The task is to set the pressure so that the lattice parameter a of TaAl2 (P6_222) is 4.801 Å, give or take 0.009 Å. We use PBEsol calculations in GPAW 26.7.0. Only the following settings are possible for the runs: 0, 4, 8, 12 and 16 GPa.

At 0 GPa, the first run gives 4.979 Å. The result was too high, so the setting had to change. From physics, pressure usually shortens the lattice parameters. This points to 4 GPa, which gave 4.926 Å.

A linear estimate from the last two runs gives about 13.4 GPa. The closest setting we have is 12 GPa. The run there gives 4.839 Å. From the last two runs, a straight line puts the target near 15.5 GPa. We use 16 GPa, which is nearest. This gives 4.802 Å. This is within the tolerance of the target, so the search ends.